The question addressed is which strain along [010] under uniaxial stress brings the volume per atom of GeSnO4 (Cmmm) to 10.555 Å³, within 0.010 Å³. Answers are obtained from PET-MAD-S 1.6 calculations carried out in UPET. Within this study, a crystal can be evaluated at -1.5, -0.75, 0, +0.75 and +1.5 % only.

The first run, at +0.75 %, gives 10.748 Å³. The result up to this point is too high. Given that stretching a crystal usually gives it more volume, the setting 0 % is examined next. It gives 10.681 Å³.

A straight line through the last two results reaches the target at about −1.41 %. The nearest available setting, −1.5 %, gives 10.550 Å³. This is within the tolerance around the target, and no further runs are needed. The search required three runs in total.